# Target mean nearest-neighbour distance for Ti4Si3Ge (P2/m) and the strain along [100] under uniaxial stress that gets there

This search looks for the strain along [100] under uniaxial stress giving Ti4Si3Ge (P2/m) a mean nearest-neighbour distance of 2.5905 Å, with a tolerance of 0.0010 Å. Each run is a PET-OMAD-S calculation in UPET 0.3.1. For reference, the available settings are 0, +1.5, +3 and +4.5 %, and no others.

We begin at 0 %, which gives 2.6067 Å. Value too high on the first run, at the limit of the range. With only one side left to try, +1.5 % is the obvious next step. It returns 2.5983 Å. By a linear estimate the target sits at about +2.9 %, so the next run is at the nearest available setting, +3 %. Result: 2.5900 Å. That is near enough to 2.5905 Å. Search finished after three runs.

The runs above are tabulated here in the sequence they were done.

| strain (%) | mean nearest-neighbour distance (Å) |
|---|---|
| 0 | 2.6067 |
| 1.5 | 2.5983 |
| 3 | 2.5900 |